The question here is which shear strain between [110] and [001] gives Cu2AgSn (Heusler) a Fermi velocity of 12.902 ×10⁵ m/s, within 0.006 ×10⁵ m/s. We calculate the Fermi velocity with r2SCAN, using VASP. The calculations are possible at 0, +1.5, +3 and +4.5 % and at no other setting.

The first run, at 0 %, gives 13.022 ×10⁵ m/s. I start at one end of the range, and the result is too high. This leaves settings on one side only. With +3 %, the value becomes 12.974 ×10⁵ m/s.

Since the last step brings us closer without reaching the target, we go on to +4.5 %, which gives 12.903 ×10⁵ m/s. This meets the target of 12.902 ×10⁵ m/s within the tolerance, and the search finishes after three runs.